The task is to find the share of In replaced by Ga at which ScIn3O6 (R3) has a mean nearest-neighbour distance of 2.13 Å, allowing a deviation of 0.01 Å. To do so, we perform calculations with PBE in VASP 6.6.1. It should be kept in mind that runs are possible at 0, 33.3, 66.7 and 100 % and at no other settings.

A first calculation is made at 66.7 %. The result is 1.99 Å. This is too low. Since a single run does not tell us in which direction to go, we make a second run at 100 %, which gives 1.97 Å. We moved in the wrong direction, so the next setting is 33.3 %, on the other side. There we find 2.07 Å. We are still short of the target, although the direction is right. We therefore proceed to 0 % and find 2.13 Å. This lies within the tolerance, and we stop the search at this point.